To find the strain along [0001] under uniaxial stress at which GeSb4Te7 (P-3m1) has a volume per atom of 31.821 Å³ within 0.020 Å³, runs at several settings are calculated with rev-vdW-DF2 in Quantum ESPRESSO. Calculations are available only at -1, -0.5, 0, +0.5 and +1 %.

A first run at 0 % yields 31.649 Å³. So far the value is too low. It is known that stretching a crystal usually gives it more volume, and this points to +1 % as the next setting. The calculation there gives 31.831 Å³. The target is reached within the tolerance, and the search finishes here.